Search over biaxial strain in the (0001) plane for a wanted strain normal to the plane of HfTi4N5 (R-3m)

The question was which biaxial strain in the (0001) plane gave HfTi4N5 (R-3m) a strain normal to the plane of -0.82 %, within 0.20 %. It was answered with calculations using PET-OMAD-S in UPET 0.3.1. Only the settings -2, -1, +1 and +2 % were available for the runs.

The search began at +2 %, which gave -1.73 %. The run left the value too low. As a crystal that is stretched in a plane usually gets thinner across it, the setting was moved to -1 %, and the result was 0.90 %. The last two runs, joined by a straight line, pointed to about +1.0 %. At +1 %, the closest available setting, the result was -0.88 %. The tolerance was met at this point, and the search ended.

All runs were recorded in the following table in the sequence in which they were made.

```
strain (%)	normal strain (%)
2	-1.73
-1	0.90
1	-0.88
```